Picking one of the crystals that contain lanthanum by its bulk modulus

The question: which of 12 crystals that contain lanthanum has a bulk modulus of 171.57 GPa, within 5.00 GPa? The bulk modulus is calculated with MACE-MPA-0 in MACE 0.3.16, one candidate at a time. The formation energy of every candidate is known from earlier calculations. Here they are.

\begin{tabular}{lr}
\hline
candidate & formation energy (eV/atom) \\
\hline
LaScRu2O6 (R3) & -2.20 \\
LaZn2SbO6 (R-3) & -2.13 \\
LaGa2 (P6/mmm) & -0.72 \\
SrLaSn8 (Amm2) & -0.39 \\
Cs2NaLaCl6 (P4/mmm) & -2.23 \\
LaYBe3As4 (P-6m2) & -0.57 \\
LaYGa2O6 (Fm-3m) & -2.68 \\
LaSc2TiO6 (R3) & -3.44 \\
LiLa3Au2O6 (C2/m) & -2.54 \\
Li2LaGa (Heusler) & -0.27 \\
La2LuAlO6 (Pm) & -3.49 \\
NaLaRu2O6 (Amm2) & -1.81 \\
\hline
\end{tabular}

The trend holds within crystals that contain lanthanum. Earlier results link a higher formation energy to a lower bulk modulus in most cases. So the formation energy guides the choice.

The first candidate is LaYBe3As4. Its bulk modulus comes out as 59.55 GPa. Too low. The next choice is LaYGa2O6, whose formation energy is lower, at -2.68 eV/atom. Its result is 189.26 GPa. The linear estimate from the last two results is a formation energy of about -2.39 eV/atom. Among the remaining candidates, LiLa3Au2O6 is nearest, with -2.54 eV/atom. The result is 82.16 GPa. The search ends here without a match. From the results so far and the rule that guided the search, the wanted crystal should have a formation energy between -2.68 eV/atom and -2.54 eV/atom. None of the untried candidates has a formation energy in that range. The closest result was that of LaYGa2O6, at 189.26 GPa.